**Searching crystals of three elements for a target mean nearest-neighbour distance**

The search covers 13 crystals of three elements, looking for a mean nearest-neighbour distance of 2.714 Å with a tolerance of 0.040 Å. Each candidate is calculated separately with PET-MAD-S 1.6 in UPET.

Known values of mean atomic mass for the candidates are as follows.

```json
[
  {"candidate": "VInO4", "structure": "P2/c", "mean atomic mass (u)": 38.29},
  {"candidate": "Sc2ZnPd", "structure": "Heusler", "mean atomic mass (u)": 65.43},
  {"candidate": "GaCuAu2", "structure": "Heusler", "mean atomic mass (u)": 131.80},
  {"candidate": "ZrTa2C3", "structure": "I4/mmm", "mean atomic mass (u)": 81.53},
  {"candidate": "YInCu2", "structure": "Heusler", "mean atomic mass (u)": 82.70},
  {"candidate": "In5Cu2Sn", "structure": "P4mm", "mean atomic mass (u)": 102.49},
  {"candidate": "ZrTeO", "structure": "P-4m2", "mean atomic mass (u)": 78.27},
  {"candidate": "CdGeN2", "structure": "P3m1", "mean atomic mass (u)": 53.26},
  {"candidate": "Zr4SiN3", "structure": "P2/m", "mean atomic mass (u)": 54.38},
  {"candidate": "Si2GeSn3", "structure": "Imm2", "mean atomic mass (u)": 80.82},
  {"candidate": "TiTaRu2", "structure": "Heusler", "mean atomic mass (u)": 107.74},
  {"candidate": "La2In8Ir", "structure": "P4/mmm", "mean atomic mass (u)": 126.24},
  {"candidate": "BaBiO3", "structure": "R-3", "mean atomic mass (u)": 78.86}
]
```

Among crystals of three elements, a higher mean atomic mass mostly goes with a larger mean nearest-neighbour distance, according to earlier results. The search uses this trend to pick the next candidate.

1. BaBiO3 comes first and gives 2.259 Å.
2. The value is too low, which points to a higher mean atomic mass. The next candidate, TiTaRu2 at 107.74 u, gives 2.706 Å.

TiTaRu2 meets the target with 2.706 Å, after two runs.